Selecting a candidate by density of states near the Fermi level from crystals of three elements

Question: which of 9 crystals of three elements has a density of states near the Fermi level of 1.1 states/eV per atom, within 0.1 states/eV per atom? The density of states near the Fermi level is calculated for one candidate at a time with LDA in FLEUR MaX-R8.1. The crystal structures had been relaxed with rVV10 before these calculations.

The mean atomic mass of every candidate is already known and is listed below.

```
candidate          mean atomic mass (u)
Ga2CuS4 (P-3m1)                   47.32
TiTeS (P-6m2)                     69.18
Ba2Bi2Te5 (P-3m1)                147.85
CrGa2S4 (P-3m1)                   45.67
CdPtSb3 (I4mm)                   134.55
ReSbBr (P-6m2)                   129.29
RePBr (P-6m2)                     99.03
ReSnS4 (P-6m2)                    72.19
NbSbS4 (P-6m2)                    57.15
```

Among crystals of three elements, a higher mean atomic mass has mostly gone with a higher density of states near the Fermi level in earlier results, and the search uses this as a guide.

A first calculation for NbSbS4 returns 0.7 states/eV per atom. With the result too low, the search moves to RePBr, whose mean atomic mass is 99.03 u, a higher value. It yields 0.9 states/eV per atom. The next choice follows a straight line through the last two results, which reaches the target at a mean atomic mass near 140.91 u. Nearest remaining is CdPtSb3 (134.55 u), with 0.5 states/eV per atom. Against expectation, CdPtSb3 lands further from the target. Mean atomic mass alone does not decide the outcome, and the search goes on. Next, Ba2Bi2Te5, picked for its higher mean atomic mass of 147.85 u because the last value was too low. It returns 1.1 states/eV per atom. The crystal meets the requirement, so no further candidates are checked. Total: four runs.